The task was to determine at which biaxial strain in the (0001) plane Mo2Te3Se (P3m1) has a minimum direct gap of 1.03 eV to within 0.02 eV. I answered it with GLLB-SC runs in GPAW 26.7.0. The geometries come from a prior relaxation with PBE+D3(BJ). In this setup, runs are possible only at -1.5, -0.75, 0, +0.75 and +1.5 %.

Starting point: −0.75 %, result 1.21 eV. The value is above the target. To find the direction, I tried −1.5 %, which gave 1.27 eV. The linear estimate from the two latest runs is +1.50 %. Taking the nearest setting, +1.5 %, I obtained 0.93 eV. From a straight line through the last two runs I expected the target near +0.62 %. The run at +0.75 %, the nearest setting, gave 1.04 eV. The result lies within the tolerance of the target, so no further runs are needed.